## Crystals of three elements: a search by c-axis phonon-limited resistivity at 300 K

Task: among 10 crystals of three elements, find one with a c-axis phonon-limited resistivity at 300 K of 47 μΩ cm, within 2 μΩ cm. Each candidate is calculated in turn with PBEsol in the unnamed code.

The Drude plasma energy of every candidate is known from earlier calculations. Here they are.

```
candidate  structure  Drude plasma energy (eV)
ZrNb2C3        P-3m1                     5.512
Al3CuRu2      P4/mmm                     5.156
InCuAg2        I-4m2                     8.735
Ti2CuW        P4/mmm                     4.791
TaAl2Ru3      P4/mmm                     4.902
Ti3C2N         P-3m1                     5.098
La3Sb2S        P-3m1                     2.833
Zr2CN         P4/mmm                     6.092
PdPtGe         I-4m2                     6.776
TaNbC2          R-3m                     7.223
```

Earlier results for crystals of three elements show that a higher Drude plasma energy mostly goes with a lower c-axis phonon-limited resistivity at 300 K. We use this to choose.

1. The first candidate is PdPtGe. Its c-axis phonon-limited resistivity at 300 K comes out as 4 μΩ cm.
2. Too low. Next is Ti2CuW, whose Drude plasma energy is lower (4.791 eV). The result is 27 μΩ cm.
3. From the last two results, a straight line points to a Drude plasma energy near 3.065 eV. La3Sb2S is nearest among the rest, at 2.833 eV. It gives 59 μΩ cm.

Result: no crystal found. The runs so far and the search rule place the Drude plasma energy between 2.833 eV and 4.791 eV. No untried candidate lies in that range. The closest value came from La3Sb2S, with 59 μΩ cm.